Finding the pressure that sets the lattice parameter c of Sc3Si2N3O4 (I-4m2)

We look for the pressure that brings the lattice parameter c of Sc3Si2N3O4 (I-4m2) to 18.5295 Å. A deviation of 0.0100 Å is allowed. The method is r2SCAN, in VASP 6.6.1. The available settings are 0, 2.5, 5, 7.5 and 10 GPa, and no others.

The calculation at 0 GPa comes first. It gives 18.6007 Å.

The current value is too high. Physics tells us that pressure usually shortens the lattice parameters. This points to 5 GPa, which gives 18.4656 Å.

Draw a straight line through the last two results. It meets the target near 2.6 GPa. So the next run is at 2.5 GPa, which gives 18.5319 Å.

This is within the tolerance of the target value. We stop here after three runs.